At which biaxial strain in the (001) plane does the maximum atomic spin moment of MnFeAs (P4/nmm) reach 3.11 μB, within 0.01 μB? Answered by PBEsol calculations in VASP. Settings other than 0, +0.5, +1 and +1.5 % cannot be run.

Beginning at 0 %: 3.05 μB.

With the first run at an end of the range and its value too low, only one direction is left. Running +1 % gives 3.11 μB.

This lies within tolerance. No further runs are needed.